**Search over biaxial strain in its plane for a target mean nearest-neighbour distance in ZrHfSe2S2 (single layer)**

Calculations with PBE in VASP were used to determine at which biaxial strain in its plane the mean nearest-neighbour distance of ZrHfSe2S2 (single layer) comes to 2.6131 Å, within 0.0010 Å. Runs are available at 0, +1, +2 and +3 % and at no other settings, which means the setting in question can only be one of these.

The initial run is made at +3 % and gives 2.6211 Å.

It is known that stretching a crystal usually moves its atoms apart. With the current value too high, this pointed the search toward +2 %, and the run there gave 2.6131 Å. That is close enough to 2.6131 Å to fall within the tolerance, and no further runs were needed.